Finding the pressure that gives HgPbTe2 (R-3m) the Fermi velocity we want

Suppose we want the Fermi velocity of HgPbTe2 (R-3m) to be 6.602 ×10⁵ m/s, give or take 0.040 ×10⁵ m/s. What pressure is needed? Calculations with PBE, using FLEUR, will tell us. The crystal structures used here had already been relaxed with r2SCAN, which is a different method. You cannot pick any setting you like, though. A run can be carried out at 0, 1, 2 and 4 GPa only.

The first run, at 0 GPa, gives 6.360 ×10⁵ m/s. Because the first run was already at an extreme setting and came out too low, only settings in the other direction remain. We therefore move to 2 GPa, which gives 6.828 ×10⁵ m/s. A straight line through the last two runs reaches the target at about 1.0 GPa. The nearest setting available is 1 GPa, which gives 6.599 ×10⁵ m/s. The result is close enough to the target value of 6.602 ×10⁵ m/s, so no further runs are needed.